Problem: determine the biaxial strain in the (0001) plane that gives Li2MoSnO6 (R-3) a mean nearest-neighbour distance of 1.9193 Å ± 0.0020 Å. Method: PET-OMAD-S, as run in UPET. Calculations are available only at the following settings: -4.5, -3, -1.5 and 0 %.

A first calculation at 0 % gives 1.9355 Å.

The current value is too high, and stretching a crystal usually moves its atoms apart. Accordingly, -1.5 % is chosen next. It gives 1.9290 Å.

The change was in the right direction but too small. Going on to -3 % gives 1.9202 Å.

The target is reached within the tolerance after three runs, and the search ends here.